# Adjusting the pressure to obtain the required lattice parameter c in CoNiRuSi6 (P3m1)

This section determines, by PBEsol calculations in the unnamed code, the pressure that brings the lattice parameter c of CoNiRuSi6 (P3m1) to 9.4752 Å with a tolerance of 0.0030 Å. It should be borne in mind that the workflow permits runs at 0, 1.5, 3 and 4.5 GPa alone.

The first run, at 0 GPa, gives 9.5200 Å. The value so far is too high. Since pressure usually shortens the lattice parameters, the next setting lies on the side this indicates, and 3 GPa gives 9.4745 Å. The result is within tolerance, which concludes the search. An interpolation between runs places the exact value of 9.4752 Å at around 2.95 GPa.